# Searching crystals of space group Cm for a target mean nearest-neighbour distance

Sought: a crystal among 12 crystals of space group Cm with a mean nearest-neighbour distance of 2.0275 Å, to within 0.0300 Å. Calculations use MACE-MPA-0 in MACE 0.3.16, one candidate after another.

Already available for each candidate is its mean atomic mass, as follows.

\begin{tabular}{lr}
\hline
candidate & mean atomic mass (u) \\
\hline
Ga2In4Sb3P3 & 88.08 \\
In3AsP2 & 80.22 \\
TaWCN & 97.70 \\
Cr7MoN8 & 35.75 \\
ZrTiSnPb3O9 & 68.23 \\
Al2GaSb3 & 81.49 \\
Al2Cd3SnO8 & 45.56 \\
AlIn3P4 & 61.92 \\
AlGa3GeSb2Te & 84.99 \\
Zn2CuO3 & 40.38 \\
Al5InAs5P & 54.61 \\
In6Sb5As & 114.39 \\
\hline
\end{tabular}

The choice rests on earlier results for crystals of space group Cm, in which a higher mean atomic mass mostly comes with a larger mean nearest-neighbour distance. First up is AlGa3GeSb2Te, with a result of 2.5540 Å. That is too high, so a crystal with a lower mean atomic mass comes next: Zn2CuO3, with 40.38 u. It gives 1.9854 Å. The last two results, joined by a straight line, suggest a mean atomic mass of about 43.68 u. Among the remaining crystals, Al2Cd3SnO8 at 45.56 u is closest. It gives 1.9976 Å. That meets the target: Al2Cd3SnO8, with 1.9976 Å, found in three runs.